### Selecting one of the crystals that contain hafnium by its maximum zone-centre phonon frequency without LO shift

I am looking for a crystal among 15 crystals that contain hafnium whose maximum zone-centre phonon frequency without LO shift is 780.1 cm⁻¹, give or take 20.0 cm⁻¹. Each candidate is calculated separately with MACE-MPA-0 in MACE 0.3.16. The table below lists the mean nearest-neighbour distance of each candidate from earlier calculations.

| candidate | structure | mean nearest-neighbour distance (Å) |
|---|---|---|
| Sr2HfTiO6 | I4/m | 2.12 |
| HfW4C5 | P-6m2 | 2.20 |
| Hf2Ti3C2N3 | Imm2 | 2.16 |
| HfGe3O8 | Immm | 1.92 |
| Ba2HfTiO6 | Pmm2 | 2.16 |
| HfSi2Ge3N8 | Pm | 1.80 |
| HfSnPb2O6 | I4mm | 2.16 |
| Hf4Al6AgAu | C2/m | 2.78 |
| ZrHfVN3 | P-3m1 | 2.19 |
| HfWO5 | I4mm | 1.90 |
| KYHf2O6 | Amm2 | 2.15 |
| HfAlWC | R3m | 2.32 |
| LuHfNO2 | Pmma | 2.07 |
| HfTaSi2 | Pmmm | 2.65 |
| Mg7Hf | Fm-3m | 3.18 |

Earlier results for crystals that contain hafnium show that those with a larger mean nearest-neighbour distance mostly have a lower maximum zone-centre phonon frequency without LO shift. This relation guides the choice among the candidates.

I began with Ba2HfTiO6. Its maximum zone-centre phonon frequency without LO shift comes out as 704.8 cm⁻¹. That is too low, so the next candidate should have a smaller mean nearest-neighbour distance. I chose Sr2HfTiO6, whose mean nearest-neighbour distance is 2.12 Å. It gives 795.3 cm⁻¹. That is within tolerance of the target, so this is the crystal the search was for.